This search looks through 13 films with (11-20) faces that contain germanium for an electron affinity of 3.279 eV, within 0.040 eV. I ran HSE06 calculations in VASP for one candidate after another. The crystal structures were relaxed beforehand with PBEsol. From earlier calculations I already have the band gap for every candidate, as shown in the following table.

| candidate | crystal structure | film | band gap (eV) |
|---|---|---|---|
| Ge2SnS3(11-20) | P3m1 | 7.7 Å | 1.41 |
| Si3Ge2Sn(11-20) | P3m1 | 8.1 Å, H-capped | 1.83 |
| Ge2TeSe(11-20) | R3m | 10.1 Å | 0.94 |
| MgGeN2(11-20) | P3m1 | 9.6 Å | 1.97 |
| GeTe(11-20) | R3m | 6.2 Å | 0.78 |
| GeSnTeS(11-20) | R3m | 8.2 Å | 1.10 |
| SiGe(11-20) | wurtzite | 7.8 Å, H-capped | 2.36 |
| Mg4SiGe(11-20) | R-3m | 11.2 Å | 0.62 |
| GeSnTeSe(11-20) | R3m | 8.3 Å | 0.99 |
| Ge2SnTe2Se(11-20) | P3m1 | 8.3 Å | 0.99 |
| Ge2Pb3Te5(11-20) | – | 11 Å, Ge at the surface | 0.37 |
| Ge(11-20) | P6_3/mmc | 12.0 Å, H-capped | 1.48 |
| Ge4SnTe2S3(11-20) | R3m | 8.1 Å | 1.20 |

Earlier results for films with (11-20) faces that contain germanium link the two properties: a larger band gap mostly means a smaller electron affinity. I pick the candidate accordingly.

I started with Mg4SiGe(11-20) and obtained 3.560 eV.

To bring the value down, I picked GeSnTeSe(11-20), with a larger band gap (0.99 eV), and got 3.872 eV.

The result for GeSnTeSe(11-20) moved away from the target, against the rule of thumb, so band gap alone does not settle the matter. I continued the search. Since the value exceeds the target, I took Si3Ge2Sn(11-20), whose band gap is larger at 1.83 eV. The result was 3.195 eV.

The result is below the target. Next came Ge2SnS3(11-20), with a smaller band gap of 1.41 eV, which gave 3.665 eV.

The result is above the target. Next came Ge(11-20), with a larger band gap of 1.48 eV, which gave 3.260 eV.

That matches the target of 3.279 eV within the tolerance, so this is the crystal I was after.